For NaBr (rock salt), which share of Na replaced by K gives a mean nearest-neighbour distance of 2.959 Å within 0.020 Å? Calculations with PET-OMAD-S in UPET 0.3.1 answer this. We can run at 0, 25, 50, 75 and 100 % and at no other setting.

We begin at 75 % and get 3.215 Å. The value is above target. To find the direction, we run at 100 %. Result: 3.275 Å. The result moved away from the target. Next run is on the opposite side: 25 %. It gives 3.065 Å. Moving the right way, but not yet there. Next run: 0 %. It gives 2.967 Å. Result accepted: 0 %, with 2.967 Å. Total: four runs.

For reference, each run is listed below in sequence.

\begin{tabular}{lr}
\hline
share replaced (\%) & mean nearest-neighbour distance (Å) \\
\hline
75 & 3.215 \\
100 & 3.275 \\
25 & 3.065 \\
0 & 2.967 \\
\hline
\end{tabular}